**Finding the strain along [0001] under uniaxial stress that gives NiBi (NiAs type) a target mean nearest-neighbour distance**

For NiBi (NiAs type), the mean nearest-neighbour distance should come to 2.626 Å, within 0.002 Å. Calculations with PBEsol in the unnamed plane-wave code determine the strain along [0001] under uniaxial stress needed. Calculations are available only at the following settings: -2, -1, 0, +1 and +2 %.

A first calculation at +1 % yields 2.651 Å. The value so far is too high. Since stretching a crystal usually moves its atoms apart, the next run moves to 0 %, which gives 2.639 Å. Drawing a straight line through the last two results puts the target near −1.1 %. At the nearest setting, −1 %, the result is 2.627 Å. That falls within the tolerance, which ends the search. It took three runs in total.